Search among crystals that contain potassium for a target bulk modulus

Candidates: 14 crystals that contain potassium. Target: a bulk modulus of 24.50 GPa, within 2.00 GPa. Method PBE, code SIESTA 5.4.2, one candidate per run. Candidates and their mean nearest-neighbour distance, from prior calculations:

| candidate | mean nearest-neighbour distance (Å) |
|---|---|
| KSbO3 (R-3) | 2.18 |
| K5ICl4 (P4/mmm) | 3.24 |
| KNa5Au2O2 (I4/mmm) | 2.54 |
| K4H3Br (Pm-3m) | 3.09 |
| RbKH2 (R-3m) | 2.92 |
| K3AuO (Pm-3m) | 2.87 |
| KF (rock salt) | 2.71 |
| KNaO (half-Heusler) | 2.65 |
| K2O (antifluorite) | 2.79 |
| KLi2AuO2 (I4mm) | 2.12 |
| K2AgAuO4 (P-1) | 2.19 |
| K2AlF5 (P4/mmm) | 2.08 |
| KTlBr2 (P-3m1) | 3.32 |
| K4HBr3 (Pm-3m) | 3.29 |

For crystals that contain potassium, previous results link a larger mean nearest-neighbour distance to a lower bulk modulus in most cases, which informs the next choice.

1. First calculated: KF, at 31.12 GPa.
2. This is too high, so the next candidate has a larger mean nearest-neighbour distance: RbKH2, with 2.92 Å. It gives 13.00 GPa.
3. A straight line through the last two results puts the target at a mean nearest-neighbour distance of about 2.79 Å. Of the remaining candidates, K2O comes nearest, with 2.79 Å. It gives 33.76 GPa.
4. Linear estimate: mean nearest-neighbour distance about 2.85 Å. Nearest remaining candidate: K3AuO, at 2.87 Å. Result: 23.46 GPa.

This is the crystal sought, and the search ends.